Screening point defects in crystals that contain indium for a target defect formation energy

The target is a defect formation energy of 4.7 eV, within 0.3 eV, among 9 point defects in crystals that contain indium. The defect formation energy is obtained for one candidate at a time from PBEsol calculations in Quantum ESPRESSO.

Values of the outward shift of the neighbours, known from earlier calculations, are tabulated below for all candidates.

| candidate | crystal structure | defect | mean outward shift of neighbours (Å) |
|---|---|---|---|
| InP | wurtzite | P vacancy, cell of 35 atoms | -0.3 |
| Al3InN4 | P3m1 | N vacancy (site 2 of 4), cell of 31 atoms | 0.1 |
| Ga5InN6 | P3m1 | N vacancy (site 1 of 6), cell of 35 atoms | -0.1 |
| In6As5P | P3m1 | In vacancy (site 1 of 6), cell of 35 atoms | -0.2 |
| In4As3P | R3m | As vacancy (site 3 of 3), cell of 31 atoms | -0.2 |
| InAs | wurtzite | In vacancy, cell of 35 atoms | -0.3 |
| AlGaIn2O6 | P-6m2 | O vacancy (next to 1 Ga and 3 In), cell of 29 atoms | 0.0 |
| Y2Sc2InN5 | Cm | Y vacancy (site 2 of 2), cell of 29 atoms | 0.1 |
| Ga3InO6 | R3 | Ga vacancy (site 2 of 3), cell of 39 atoms | 0.2 |

Earlier results for point defects in crystals that contain indium show that those with a larger outward shift of the neighbours mostly have a higher defect formation energy. This guides the choice of candidates.

The first crystal calculated is the Y vacancy in Y2Sc2InN5, with the result 9.0 eV. Since the value is too high, a candidate with a smaller outward shift of the neighbours follows, namely the In vacancy in In6As5P with -0.2 Å. The calculation gives 3.9 eV. With the value too low, the N vacancy in Ga5InN6 is chosen next for its larger outward shift of the neighbours of -0.1 Å. Its result is 3.1 eV. Against the rule of thumb, the N vacancy in Ga5InN6 lies further from the target than the previous candidate. The outward shift of the neighbours alone therefore does not determine the result, and the search proceeds. As the value falls short of the target, the next candidate is chosen with a larger outward shift of the neighbours. This is the O vacancy in AlGaIn2O6 (0.0 Å), which yields 4.5 eV. This crystal is therefore the one sought, and the search ends.